The task is set for GaN (zinc blende). At which biaxial strain in the (001) plane does its band gap come to 1.777 eV, within 0.010 eV? Calculations with PBE in FLEUR are used to answer this. Before these calculations, the structures had been relaxed with PBEsol. Calculations can be carried out at 0, +0.8, +1.6 and +2.4 %, and at no other settings.

The search is started at +2.4 %. The result is 1.501 eV. Too low a value was returned by the first run. That run had been made at an extreme setting. For this reason the remaining candidates all lie on one side, and +1.6 % is taken next. The result is 1.590 eV.

A straight line through the last two runs reaches the target at about −0.08 %. The nearest available setting is 0 %. It gives 1.780 eV. With this, the tolerance is met after three runs. No further runs are made.